Let's find, for BaSrHfSnO6 (F-43m), the strain along [110] under uniaxial stress at which the minimum direct gap is 5.81 eV, allowing 0.01 eV either way. The calculations are done with HSE06@PBE in GPAW. For the structures, we used ones already relaxed with PBEsol, a separate method from the one used here. The runs available to us cover -0.75, 0, +0.75 and +1.5 %, and nothing in between.

We start at 0 % and get 5.93 eV. Higher than we want. A single run can't show the direction, so we take +0.75 % next and get 5.87 eV. Put a straight line through the last two results and it crosses the target around +1.50 %. The closest setting on offer is +1.5 %, which gives 5.81 eV. That is within the tolerance, so we stop.

Now lining up the runs in the order they were made gives the following table.

```json
[
  {"strain (%)": 0, "minimum direct gap (eV)": 5.93},
  {"strain (%)": 0.75, "minimum direct gap (eV)": 5.87},
  {"strain (%)": 1.5, "minimum direct gap (eV)": 5.81}
]
```